For Ge2TeSe (Pmc2_1), the biaxial strain in the (001) plane was sought at which the minimum direct gap equalled 1.322 eV to within 0.020 eV. All runs used GLLB-SC in GPAW. The geometries used were taken from prior relaxations with rVV10. No runs could be made outside the settings -1.2, 0, +1.2 and +2.4 %.

A first calculation at 0 % returned 1.063 eV. The first value was below the target. A probe at +1.2 % was made next and yielded 1.208 eV. A linear estimate from the last two results put the target at about +2.1 %. The run was made at +2.4 %, the closest setting, and gave 1.315 eV. This satisfied the target value, 1.322 eV, within the tolerance. The search was stopped after three runs.